At what pressure does Ag (P6_3/mmc) have a basal-plane product of resistivity and mean free path of 8.36 ×10⁻¹⁶ Ω m², within 0.01 ×10⁻¹⁶ Ω m²? r2SCAN runs in the unnamed plane-wave code are used to find out. Runs are possible only at 0, 2.5, 5 and 7.5 GPa.

Starting at 0 GPa yields 8.55 ×10⁻¹⁶ Ω m². Already at an end of the range, the first run gave a value that is too high. That leaves settings on one side only. Next is 2.5 GPa, which gives 8.45 ×10⁻¹⁶ Ω m².

A straight line through the last two runs reaches the target near 4.7 GPa. The nearest available setting is 5 GPa, which gives 8.37 ×10⁻¹⁶ Ω m². Here the search ends, since the result is within the tolerance.

For reference, the runs in the order they were carried out:

<table>
<tr><th>pressure (GPa)</th><th>basal-plane product of resistivity and mean free path (×10⁻¹⁶ Ω m²)</th></tr>
<tr><td>0</td><td>8.55</td></tr>
<tr><td>2.5</td><td>8.45</td></tr>
<tr><td>5</td><td>8.37</td></tr>
</table>